Selecting one of the sheets that contain tellurium by its electron affinity

In this exercise, the electron affinity of 11 sheets that contain tellurium is calculated candidate by candidate with HSE06@PBE in GPAW, until one is found at 4.031 eV within 0.030 eV. All structures entered the calculations in the form obtained from an earlier relaxation with rev-vdW-DF2.

The table below lists the band gap of the candidates, as obtained in earlier calculations.

| candidate | form | band gap (eV) |
|---|---|---|
| MoTe2 | turned 180°, Te over a hollow | 1.49 |
| GeSnSb4Te8 | single layer | 0.87 |
| GeSnTe2 | single layer | 1.06 |
| WMoTe4 | 3 layers | 1.27 |
| Sn2BiSb3Te8 | 2 layers | 0.60 |
| WTeSe | single layer | 1.94 |
| Ge2TeSe | single layer | 0.90 |
| GeBi2Te4 | parallel, Te over a deeper Te | 0.96 |
| SnBiSbTe4 | turned 180°, Te over Sb | 0.73 |
| GeSnBi4Te8 | single layer | 1.04 |
| Sb4Te5Se | single layer | 0.95 |

Since earlier results for sheets that contain tellurium show that a larger band gap mostly accompanies a smaller electron affinity, we let the band gap guide the choice.

Starting with WTeSe, we obtain 3.025 eV. As the result is too low, we proceed to GeBi2Te4, whose band gap of 0.96 eV is smaller. The calculation gives 4.049 eV. The value is within the tolerance of the target, and this crystal is the one sought.